We look for the pressure at which the density of NbPb2BiO6 (Pmm2) reaches 8.65 g/cm³, within 0.04 g/cm³, and answer this with r2SCAN+rVV10 calculations in VASP 6.6.1. At present the workflow accepts just the settings 0, 2, 4 and 6 GPa.

At 0 GPa, the first calculation yields 8.14 g/cm³. The current value is too low, and pressure raises the density. The next run therefore uses 2 GPa and returns 8.41 g/cm³. A linear estimate from the last two runs puts the target near 3.8 GPa. We run the nearest available setting, 4 GPa, and get 8.65 g/cm³. The value is close enough to 8.65 g/cm³, so no further runs follow.

The table below lists all runs described above, in the order in which we made them.

\begin{tabular}{lr}
\hline
pressure (GPa) & density (g/cm³) \\
\hline
0 & 8.14 \\
2 & 8.41 \\
4 & 8.65 \\
\hline
\end{tabular}